I search 10 sheets that contain sulfur for an electron affinity of 4.525 eV, within 0.050 eV. Each candidate gets its own PBE calculation in the unnamed plane-wave code. We already have the band gap for every candidate from earlier calculations. They are:

| candidate | band gap (eV) |
|---|---|
| Bi2Sb2Te3SeS2 | 0.6 |
| TiSn3SeS7 | 0.5 |
| NbReS4 | 1.2 |
| Sc2Sb2Te3SeS2 | 0.7 |
| Hf4Se7S | 0.6 |
| ZnAu2SiS4 | 1.7 |
| BaCaBi2S4F2 | 0.9 |
| Ga4SeS5 | 2.1 |
| Au2HgSiS4 | 1.0 |
| MoS2 | 1.7 |

Among sheets that contain sulfur, a larger band gap mostly goes with a smaller electron affinity, according to earlier results. That guides which candidate I try.

The first candidate is MoS2, with an electron affinity of 4.285 eV. Since the result lies below the target, I pick NbReS4, whose band gap is smaller at 1.2 eV. It gives 4.507 eV. That is within the tolerance, so this is the crystal the search was for.